To find which of 8 crystals of two elements came to a cohesive energy of 3.51 eV/atom, within 0.10 eV/atom, candidates were calculated singly in the unnamed code with PBE0. The mean atomic mass was already known for each candidate and is listed below.

| candidate | mean atomic mass (u) |
|---|---|
| AlB2 (AlB2 type) | 16 |
| HgF2 (fluorite) | 80 |
| SiF4 (I-43m) | 21 |
| Rb2S (antifluorite) | 68 |
| Li2O (antifluorite) | 10 |
| SrF2 (fluorite) | 42 |
| Li2Te (antifluorite) | 47 |
| Na2Te (antifluorite) | 58 |

Earlier results for crystals of two elements showed that those with a higher mean atomic mass mostly had a lower cohesive energy, and this guided the choice of candidates. The search began with AlB2, which gave 5.33 eV/atom. Since the value exceeded the target, the next candidate was Na2Te, with a higher mean atomic mass of 58 u. Its result was 2.49 eV/atom. A linear estimate from the last two results placed the target near a mean atomic mass of 43 u. The closest candidate left was SrF2, with 42 u, which gave 5.13 eV/atom. The straight line through the last two points reached the target at a mean atomic mass near 52 u. The next candidate was therefore Li2Te, whose mean atomic mass is 47 u. It gave 2.94 eV/atom. After four runs, the search ended without a match. The results so far and the rule that guided the search placed the mean atomic mass of the wanted crystal between 42 u and 47 u, but none of the untried candidates fell in that range. The closest result was that of Li2Te, at 2.94 eV/atom.